The question here concerns Nb3CoS6 (P6_322): for what biaxial strain in the (0001) plane is its volume per atom equal to 16.006 Å³, within 0.070 Å³? I address it with PBEsol, as implemented in VASP 6.6.1. The available data are limited to the settings -3, -1.5, 0, +1.5 and +3 %.

The first run, at +1.5 %, gives 16.319 Å³.

The search has so far produced a value that is too high. As stretching a crystal usually gives it more volume, the setting to try next is -1.5 %. Its result is 15.632 Å³.

On a linear estimate from the last two runs, the target lies at about +0.1 %. The next run was therefore at 0 %, which is as close as the settings allow, and it gives 15.974 Å³.

This meets the target of 16.006 Å³ within the tolerance, which concludes the search.